The aim is to locate the biaxial strain in the (001) plane for which the strain normal to the plane of AlGa5As6 (C222) comes to −1.0 % within 0.2 %, using MACE-MPA-0 in MACE. The calculations can only be done at -2, -1, +1 and +2 %, not at values in between.

The first run, at −1 %, gives 1.2 %. Because a crystal that is stretched in a plane usually gets thinner across it, a result that is too high points toward +1 %. Running that setting gives −1.1 %. That is within the tolerance of the target, so the search stops here. For exactly −1.0 %, the interpolation between runs points to roughly +0.91 %.